**Searching over the pressure for a target lattice parameter a in Y3Si6N11 (P4bm)**

At what pressure does the lattice parameter a of Y3Si6N11 (P4bm) reach 9.632 Å, to within 0.010 Å? We answer this with calculations using PBEsol in Quantum ESPRESSO 7.5. The set of available settings is limited to 0, 3, 6, 9 and 12 GPa.

We start at 6 GPa, which gives 9.759 Å.

At this stage the value is too high. We know that pressure usually shortens the lattice parameters, so we move to 12 GPa and obtain 9.638 Å. This result is close enough to the target, so no further runs are needed.